**Crystals that contain chromium: screening for a target volume per atom**

The task is to find which of 11 crystals that contain chromium has a volume per atom of 13.594 Å³, within 0.300 Å³. The volume per atom is calculated for one candidate at a time with PET-OMat-S in UPET 0.3.1. As a guide, the mean atomic mass of each candidate is tabulated below.

```
candidate         mean atomic mass (u)
Cr3RuCN3 (P3m1)                  38.89
CrSi (P2_13)                     40.04
CrW7 (C2/m)                     167.36
MnCrB4 (Pmmm)                    25.03
TaCrN2 (P4/mmm)                  65.24
Cr3AlB4 (Pmmm)                   28.28
CrInFeCu (P4mm)                  71.55
CrIr3Si4 (R3)                    92.62
NbCrN2 (Pmm2)                    43.23
Cr2Mo4CN (P-3m1)                 64.23
MnCrSe2 (P-3m1)                  66.22
```

In earlier work on crystals that contain chromium, crystals with a higher mean atomic mass have mostly shown a larger volume per atom. The next candidate is chosen with this in mind. First, MnCrB4 was calculated, giving 7.564 Å³. As the value is too low, the search moved to a higher mean atomic mass, choosing CrIr3Si4 (92.62 u). The calculation gave 13.618 Å³. This identifies the crystal in question, and no further candidates were examined.